Among 13 crystals of the CsCl type, the task is to identify a crystal whose longitudinal speed of sound equals 3.58 km/s within 0.10 km/s. Each candidate in turn is calculated with PBE in VASP. Earlier calculations give the mean nearest-neighbour distance for each candidate, as shown in the following table.

| candidate | mean nearest-neighbour distance (Å) |
|---|---|
| LaMg | 3.4341 |
| BeNi | 2.2617 |
| AlRu | 2.6009 |
| GaCo | 2.4956 |
| ReMo | 2.7154 |
| BaZn | 3.5474 |
| CoGe | 2.5371 |
| CaPd | 3.0655 |
| PdSi | 2.6535 |
| YAu | 3.1206 |
| LaAg | 3.3180 |
| TiCo | 2.5816 |
| YZn | 3.1000 |

Among crystals of the CsCl type, earlier results show that those with a larger mean nearest-neighbour distance mostly have a lower longitudinal speed of sound. This trend guided the choice of candidates.

1. Starting with BaZn, the calculated longitudinal speed of sound is 2.92 km/s.
2. With the result too low, LaAg is chosen next for its smaller mean nearest-neighbour distance of 3.3180 Å. It gives 3.07 km/s.
3. A linear estimate from the two most recent results places the target near a mean nearest-neighbour distance of 2.5380 Å. Among the crystals left, CoGe, with 2.5371 Å, is closest and yields 4.82 km/s.
4. The last two results define a straight line that reaches the target at a mean nearest-neighbour distance of about 3.0904 Å. Of the candidates not yet calculated, YZn (3.1000 Å) is closest, and its result is 4.32 km/s.
5. As this is above the target, the next candidate is YAu, whose mean nearest-neighbour distance of 3.1206 Å is larger. Its calculation yields 3.56 km/s.

The search is complete with YAu, which reaches 3.56 km/s and so meets the target of 3.58 km/s after five runs.